### Crystals of three elements: identification of a crystal with a specified shear modulus

Which of 16 crystals of three elements has a shear modulus of 40 GPa, within 4 GPa? The shear modulus is calculated with PET-OMat-S+D3(BJ) in UPET, one candidate at a time. For reference, the volume per atom of each candidate, known from previous calculations, is tabulated here.

| candidate | structure | volume per atom (Å³) |
|---|---|---|
| HfSeS | P-3m1 | 22.9 |
| VRuSb | half-Heusler | 17.8 |
| Sc2SeS2 | P-3m1 | 26.9 |
| Na2MgSe2 | Ibam | 24.4 |
| Al2SeS | P6_3mc | 23.0 |
| Cd5Te4Se | I-4 | 33.4 |
| AlBP2 | P-6m2 | 19.3 |
| Mg5Te4Se | I-4 | 31.4 |
| YAlN2 | P4/mmm | 11.9 |
| Li7VO6 | R3 | 8.4 |
| CsZnP | P-6m2 | 27.9 |
| GaAlAs2 | R3m | 22.9 |
| Zn2SeS | P-4m2 | 21.0 |
| Ga2InSb3 | P3m1 | 30.9 |
| HfPtGe | half-Heusler | 19.1 |
| TiSi5N8 | I-4 | 10.1 |

Earlier results for crystals of three elements show that those with a larger volume per atom mostly have a lower shear modulus. This trend, which holds for crystals of three elements, was used to guide the choice.

First run, Na2MgSe2: shear modulus 11 GPa.

This is too low, so a crystal with a smaller volume per atom is taken next: AlBP2, with 19.3 Å³. It gives 12 GPa.

The value falls short of the target. A smaller volume per atom is chosen, that of YAlN2 (11.9 Å³), giving 142 GPa.

From a straight line through the latest two points, a volume per atom of about 17.7 Å³ is expected. VRuSb (17.8 Å³) is calculated next: 43 GPa.

The crystal sought is therefore this one. No further candidates were examined.